The task is to find, among 12 crystals that contain indium, one with a transverse speed of sound of 3.151 km/s, within 0.100 km/s. Candidates are calculated one by one with PET-OMat-S in UPET. Each candidate has a known volume per atom from earlier work. The values are these:

```
candidate             volume per atom (Å³)
MnIn2FeO6 (P-6m2)                     12.2
AlGaInTe3 (C2/m)                      27.8
Ga3InSb4 (I-42m)                      31.6
Sc3Al3In5BN12 (P31m)                  13.2
Sc7InN8 (R-3m)                        11.7
Al3GaInSb5 (Pm)                       31.4
InBiTe2 (R-3m)                        35.0
GaIn2Sb2N (P3m1)                      26.9
YAl10InN12 (P-1)                       9.4
AlGaIn2O6 (P-6m2)                     11.6
ScIn3C3 (P6_3/mmc)                    15.8
GaIn3Sb2AsP (Pm)                      30.5
```

Earlier results for crystals that contain indium show a trend. Those with a larger volume per atom mostly have a lower transverse speed of sound. This guides the choice.

For Ga3InSb4, the first candidate, the calculation gives 2.127 km/s.

Too low. Next comes a crystal with a smaller volume per atom, GaIn2Sb2N (26.9 Å³). Result: 1.722 km/s.

GaIn2Sb2N breaks the rule of thumb. Its result lies further from the target. Other factors besides the volume per atom matter. The search continues. Since the result is too low, the next candidate has a smaller volume per atom. This is ScIn3C3, with 15.8 Å³. Its result: 3.112 km/s.

That is close enough to 3.151 km/s. This crystal is the answer.